The volume per atom of Zr3HfCN3 (Amm2) as a function of strain along [001] under uniaxial stress

This exercise finds the strain along [001] under uniaxial stress giving Zr3HfCN3 (Amm2) a volume per atom of 12.27 Å³, within 0.01 Å³. All runs are PBE calculations in the unnamed plane-wave code. The calculations can be set up for the following settings and no others: -3.6, -2.4, -1.2 and 0 %.

A first run at −2.4 % returns 12.08 Å³. The value so far is too low. Since stretching a crystal usually gives it more volume, the next run uses 0 %. It gives 12.27 Å³. This meets the target of 12.27 Å³ within the tolerance, and the search stops.